Selection of a crystal from crystals of three elements for a set Debye temperature

A search was made among 12 crystals of three elements for a Debye temperature of 211.13 K, within 20.00 K, with each candidate calculated in turn using r2SCAN in the unnamed code.

Previously calculated values of the volume per atom for the candidates were as follows.

| candidate | structure | volume per atom (Å³) |
|---|---|---|
| MgHfN2 | P3m1 | 12.4 |
| BaSrO2 | P-6m2 | 18.7 |
| Cd3PbTe4 | Pm-3m | 29.8 |
| BaSrO2 | P-3m1 | 18.7 |
| YAl2N3 | P-3m1 | 10.3 |
| YGaN2 | P4/mmm | 12.6 |
| MgTa2O6 | Amm2 | 17.0 |
| Ba2SrF6 | P-3m1 | 18.6 |
| ThSiO4 | I4_1/amd | 13.5 |
| ZrTaV4 | Pmma | 15.7 |
| TaCo2Rh | P4/mmm | 12.7 |
| TaNb2W | Heusler | 17.3 |

The choice of candidates was guided by earlier results for crystals of three elements, in which the Debye temperature was mostly lower where the volume per atom was larger.

1. For TaCo2Rh, the first candidate, the calculated Debye temperature was 486.09 K.
2. Being too high, the result led to the choice of BaSrO2 (P-6m2), a crystal with a larger volume per atom of 18.7 Å³, which yielded 323.06 K.
3. To lower the result, a candidate with a larger volume per atom was selected, namely Cd3PbTe4 (29.8 Å³). It gave 194.72 K.

With this result the search was complete, as the crystal met the target.